Which of the 11 point defects in crystals that contain nitrogen has a defect formation energy of 4.27 eV, within 0.30 eV? To answer this, candidates were calculated one after another with PBEsol in the unnamed code. The outward shift of the neighbours of each candidate, as obtained in earlier calculations, appears in the table below.

| candidate | crystal structure | defect | mean outward shift of neighbours (Å) |
|---|---|---|---|
| ZrSi3Ge2N8 | Cc | Si-on-Ge antisite (site 2 of 2), cell of 28 atoms | -0.09 |
| HfN | NiAs type | Hf vacancy, cell of 35 atoms | 0.09 |
| Hf3TiN4 | C2/m | Hf vacancy (site 3 of 4), cell of 47 atoms | 0.04 |
| Ga2In2AsN3 | R3m | N vacancy (next to 1 Ga and 3 In), cell of 31 atoms | -0.08 |
| Si3Ge3N8 | Cc | Ge vacancy (site 1 of 3), cell of 27 atoms | 0.26 |
| Sc2AlGaN4 | I-4 | Al vacancy, cell of 31 atoms | 0.50 |
| Hf2Ti2C3N | R-3m | Ti vacancy, cell of 31 atoms | 0.09 |
| Zr3SiGe2N8 | Imm2 | N vacancy (next to 1 Ge and 3 Zr), cell of 27 atoms | 0.02 |
| Ta2CN | Cmc2_1 | Ta vacancy, cell of 31 atoms | 0.15 |
| ZrHfN2 | P-6m2 | Hf vacancy, cell of 47 atoms | 0.09 |
| NbMoN2 | P-6m2 | Nb vacancy, cell of 35 atoms | 0.08 |

In previous work on point defects in crystals that contain nitrogen, crystals with a larger outward shift of the neighbours were found for the most part to have a higher defect formation energy. This observation informed the order in which candidates were examined.

For the first candidate, the Hf vacancy in HfN, the calculation gave 0.17 eV.

With the result below the target, the search moved to the Ge vacancy in Si3Ge3N8, whose outward shift of the neighbours is larger at 0.26 Å, and obtained 7.46 eV.

A linear estimate based on the two latest results puts the target near an outward shift of the neighbours of 0.19 Å. The nearest remaining candidate is the Ta vacancy in Ta2CN, with 0.15 Å, which yielded 4.47 eV.

As the value lies within the tolerance, this is the crystal sought, found after three runs.